**Identification of a crystal with a given c-axis phonon-limited resistivity at 300 K among crystals of space group P4/mmm**

This entry searches 10 crystals of space group P4/mmm for a c-axis phonon-limited resistivity at 300 K of 15 μΩ cm, allowing a deviation of 1 μΩ cm. Each candidate is calculated separately with r2SCAN in the unnamed code.

Listed below is the Fermi velocity of each candidate, as found in earlier calculations.

| candidate | mean Fermi velocity (×10⁵ m/s) |
|---|---|
| TaAu3 | 6.79 |
| NbMo3 | 7.45 |
| WMo3 | 4.94 |
| ScTiN2 | 6.53 |
| In2Ir | 8.61 |
| Hf2CN | 9.52 |
| TiAl | 4.10 |
| AlCu3 | 10.44 |
| Al2CuRu | 6.99 |
| ZrTiN2 | 7.39 |

The choice follows a trend seen in earlier results for crystals of space group P4/mmm, in which a higher Fermi velocity mostly goes with a lower c-axis phonon-limited resistivity at 300 K.

The search begins with TiAl. Its c-axis phonon-limited resistivity at 300 K is calculated to be 26 μΩ cm. As the result exceeds the target, the next candidate should have a higher Fermi velocity. Al2CuRu, with 6.99 ×10⁵ m/s, gives 11 μΩ cm. A straight line through the last two results places the target at a Fermi velocity of about 6.22 ×10⁵ m/s. Of the remaining candidates, ScTiN2 comes nearest (6.53 ×10⁵ m/s), and it gives 15 μΩ cm. Since this result is within the tolerance, the crystal in question is the one looked for.